## Target formation energy among crystals that contain chromium

Target: a formation energy of −0.40 eV/atom, within 0.04 eV/atom, among 12 crystals that contain chromium. Each candidate is calculated in turn with r2SCAN in the unnamed plane-wave code. Earlier calculations give the mean nearest-neighbour distance of each candidate, listed below.

| candidate | structure | mean nearest-neighbour distance (Å) |
|---|---|---|
| ZrTa2CrW2 | C2/m | 2.71 |
| Cr3Si | Pm-3n | 2.31 |
| CrAl10W | P312 | 2.70 |
| NbCr2 | P6_3/mmc | 2.56 |
| TiTa2CrW2 | C2/m | 2.69 |
| Cr2Tl | I4/mmm | 2.55 |
| Cr3Fe3Sn2 | P-6m2 | 2.46 |
| CrAlWC | P6_3mc | 2.18 |
| ThCr2B6 | Immm | 1.96 |
| TiCrMo2N4 | P2/m | 2.09 |
| Cr2N | P-31m | 1.91 |
| Cr2WP3 | P-6m2 | 2.34 |

Earlier results for crystals that contain chromium show that those with a larger mean nearest-neighbour distance mostly have a higher formation energy, which guides the choice.

The first candidate is TiCrMo2N4, with a formation energy of −0.81 eV/atom.

To raise the result, Cr2WP3 is chosen for its larger mean nearest-neighbour distance of 2.34 Å. It gives −0.40 eV/atom.

The result is within tolerance, and the search ends with this crystal after two runs.